The goal is a density of 3.67 g/cm³ for Al2O3 (C2/m), within 0.01 g/cm³. We vary the biaxial strain in the (001) plane and calculate with PBEsol in the unnamed code. Calculations are available only at -4.5, -3, -1.5 and 0 %.

The search begins at 0 %, with a result of 3.59 g/cm³. The value so far is too low. Since stretching a crystal usually lowers its density, the next run uses −1.5 %. It gives 3.67 g/cm³. The tolerance is met, and the search ends here.